At which pressure does the change in volume per atom of Ni2Ir2SiGe3 (Pm) come to -6.3 %, within 0.3 %? We run PBEsol calculations in GPAW to find out. We restrict the search to 4, 8, 12 and 16 GPa, since the setup allows runs at these settings only.

At 12 GPa, the first calculation yields -5.7 %. We are above the target, but one result cannot show the direction. A second run at 16 GPa gives -7.2 %. Neither 12 GPa nor 16 GPa reaches the tolerance, although -6.3 % lies between their results. The search therefore stops with 12 GPa as the nearest setting, giving -5.7 %, and estimates by a straight line that the target falls at about 13.6 GPa.